## Status of the search among crystals that contain indium for a wanted bulk modulus

The task is to find, among 10 crystals that contain indium, a crystal whose bulk modulus is 72.09 GPa to within 1.00 GPa. Each candidate is calculated separately using UPET with PET-OMat-S. Before choosing, I collected the volume per atom of each candidate from earlier calculations, as shown in the following table.

```
candidate           volume per atom (Å³)
TiIn2CoN4 (P-6m2)                 13.441
AlGaIn2Sb4 (Pmm2)                 33.211
LuMgZn3In3 (P-4m2)                20.793
LiInTe2 (R3m)                     34.035
LiInCdNi (F-43m)                  16.226
InCuAu2Sn2 (Immm)                 20.962
AlIn4Sb4As (P1)                   33.624
In3AsP2 (Imm2)                    27.468
Al2In2SbAs3 (Pm)                  28.034
AlGaInSb3 (Imm2)                  32.178
```

For crystals that contain indium, the bulk modulus is mostly lower where the volume per atom is larger, according to earlier results. This guided my choice.

The first calculation, for AlGaIn2Sb4, gives 40.93 GPa. The value is too low. So the next pick is In3AsP2, whose volume per atom is smaller, at 27.468 Å³. It gives 54.12 GPa. A straight line through the last two results puts the target at a volume per atom of about 19.644 Å³. Of the remaining candidates, LuMgZn3In3 comes nearest (20.793 Å³), and it gives 49.22 GPa. For LuMgZn3In3 the value moved the wrong way, contrary to what the rule of thumb suggests. So the volume per atom does not decide everything, and I carry on. Since the result is too low, I moved to LiInCdNi, whose volume per atom is smaller at 16.226 Å³. The result is 72.60 GPa. With this result, I have found the crystal I was looking for, after four runs.